Target formation energy among crystals that contain tungsten

Using LDA in VASP, we look through 11 crystals that contain tungsten one by one for a formation energy of −0.54 eV/atom, within 0.10 eV/atom. We already have the mean nearest-neighbour distances of all the candidates from earlier work:

```
candidate  structure  mean nearest-neighbour distance (Å)
CrWO6           P4mm                                 1.72
W2Mo            Cmme                                 2.70
HfWSi4          F222                                 2.53
W2MoN3           R32                                 2.16
TaReWAsP2         Cm                                 2.46
WMoN2           Pnnm                                 2.15
WMoTe2Se2       P3m1                                 2.58
ZrWO5           I4mm                                 1.86
TiWO4          I-4m2                                 1.94
HfWCN           P31m                                 2.19
Al4CuW        I4/mmm                                 2.56
```

Earlier results for crystals that contain tungsten show that those with a larger mean nearest-neighbour distance mostly have a higher formation energy, which guides the choice.

We start with W2Mo, which gives 0.00 eV/atom. This is above the target, so we move to a crystal with a smaller mean nearest-neighbour distance, namely HfWSi4 (2.53 Å), which gives −0.46 eV/atom. This is the crystal we were looking for, so the search ends here.